**TaWC2 (P4/mmm): setting the density by adjusting the biaxial strain in the (001) plane**

The question was at which biaxial strain in the (001) plane the density of TaWC2 (P4/mmm) reaches 15.299 g/cm³, to within 0.040 g/cm³. I've tried to answer it with r2SCAN calculations in VASP 6.6.1. We can run at -1.2, 0, +1.2 and +2.4 %, but not at anything in between or beyond those.

A first calculation at +1.2 % came out at 14.725 g/cm³.

So far the value had come out too low. As stretching a crystal usually lowers its density, the sensible next step was −1.2 %, and that run gave 15.303 g/cm³. That falls within the tolerance, so no further runs were needed.